For Pd (fcc) I look for the share of Pd replaced by Co that brings the net spin moment per atom to 1.12 μB, give or take 0.04 μB, using PBEsol in FLEUR MaX-R8.1. I can only run the calculations at 25, 50, 75 and 100 %.

First run at 100 %: 1.60 μB.

With the first run at an end of the range and its value too high, only settings on one side remain. I tried 50 % and got 1.10 μB. The result matches the target of 1.12 μB closely enough, so I end the search.